## Matching a target bulk modulus within crystals that contain carbon

Among 11 crystals that contain carbon, I searched for one with a bulk modulus of 243.6 GPa, to within 8.0 GPa, calculating candidates one by one with PET-OMAD-S in UPET 0.3.1.

Earlier calculations give the following formation energy for the candidates:

| candidate | formation energy (eV/atom) |
|---|---|
| ZrHf3CN3 (Amm2) | −1.77 |
| Zr7HfC2N6 (Pm) | −1.75 |
| Si7Ge2C (Cm) | 0.11 |
| Nb3CN2 (C2/m) | −1.02 |
| MoSiC2 (Ima2) | 0.32 |
| AlW4C3 (P6_3/mmc) | 0.09 |
| Si2Ge3Sn2C (R3m) | 0.26 |
| Ti2Ta2VC5 (R-3m) | −0.78 |
| Nb4C5 (I4/m) | −0.08 |
| CaMg2C3N6 (C2/m) | −0.77 |
| TaWCN (Cm) | −0.70 |

Earlier results for crystals that contain carbon show that those with a higher formation energy mostly have a lower bulk modulus. I use this to guide the choice.

Starting with TaWCN, I obtain a bulk modulus of 345.0 GPa.

The result is too high. Next is AlW4C3, whose formation energy is higher at 0.09 eV/atom, and it gives 242.5 GPa.

This is the crystal I was looking for.